The question is which share of Sc replaced by Ti brings the transverse speed of sound of ScRu (CsCl type) to 3.57 km/s, within 0.02 km/s. Calculations with PBEsol in VASP answer it. The available settings are 0, 25, 50, 75 and 100 %. No others can be run.

The first run, at 75 %, gives 3.52 km/s. The value falls short of the target. One run cannot show which way to go. A second run at 25 % gives 3.10 km/s. Wrong direction. The next setting, 100 %, lies on the other side. It yields 3.64 km/s. No setting meets the target. The neighbouring settings 75 % and 100 % bracket 3.57 km/s. Neither result is within the tolerance. The closer one is 75 %, at 3.52 km/s. A straight line between the two reaches 3.57 km/s at about 85 %.